Among 13 crystals of space group R-3c, we seek one whose elastic constant C11 equals 384.5 GPa within 10.0 GPa, evaluating the candidates one after another with PBEsol in VASP 6.6.1.

The table below gives the volume per atom of each candidate, taken from earlier calculations.

| candidate | volume per atom (Å³) |
|---|---|
| ZnSe3C | 19.8 |
| SO3 | 7.8 |
| Al5Co | 14.3 |
| Ca4PdS6 | 20.8 |
| Al2Te3 | 26.5 |
| ZnCS3 | 16.7 |
| Al2Se3 | 20.4 |
| In2Se3 | 25.5 |
| MgGeO3 | 10.8 |
| Al2O3 | 8.6 |
| Rh2O3 | 10.4 |
| Al2S3 | 17.1 |
| Y2O3 | 14.3 |

Since earlier results for crystals of space group R-3c show a larger volume per atom mostly accompanying a lower elastic constant C11, the search among them relied on this tendency. The search starts with In2Se3, for which the elastic constant C11 is 99.3 GPa. Since the result lies below the target, we turn to a crystal with a smaller volume per atom, namely MgGeO3 (10.8 Å³), which yields 240.6 GPa. To raise the result, we choose a crystal with a smaller volume per atom, SO3 at 7.8 Å³, which gives 395.9 GPa. The straight line through the last two points reaches the target at a volume per atom near 8.0 Å³, and Al2O3, whose volume per atom of 8.6 Å³ is closest among those left, yields 470.0 GPa. The result for Al2O3 runs against the rule of thumb and away from the target, indicating that the volume per atom does not fully determine it. The search proceeds. With the result too high, the search moves to Rh2O3, whose volume per atom of 10.4 Å³ is larger, and obtains 386.6 GPa. This crystal therefore meets the target of 384.5 GPa, which completes the search after five runs.